# Selecting from crystals of space group Cm by Young's modulus

The question is which of 13 crystals of space group Cm has a Young's modulus of 45.78 GPa. A tolerance of 8.00 GPa is allowed. Each candidate is calculated one at a time with MACE-MPA-0 in MACE. From earlier calculations we have the following mean nearest-neighbour distances.

```
candidate   mean nearest-neighbour distance (Å)
Tl3AsSeS2                                2.6424
SiGe4C5                                  1.8657
Hg4Se3S                                  2.6659
Al4GaInN6                                1.9228
MgZn2CdS4                                2.4009
Ga2Cd3SnO8                               2.0506
In6TeC3S2                                2.3089
Al6Ga2As7P                               2.4529
Al3GaIn2N6                               1.9477
CoPd2Pt                                  2.6755
YAl2GaN4                                 1.9539
MgTi2ZnO6                                1.8716
MgZn2CdTe4                               2.7319
```

The choice rests on earlier results for crystals of space group Cm. There, a larger mean nearest-neighbour distance mostly comes with a lower Young's modulus. The first calculation is for CoPd2Pt. It yields 193.28 GPa. This is too high. So a crystal with a larger mean nearest-neighbour distance comes next. That is MgZn2CdTe4, with a mean nearest-neighbour distance of 2.7319 Å. It gives 42.02 GPa. This matches the target of 45.78 GPa. The crystal sought is found after two runs.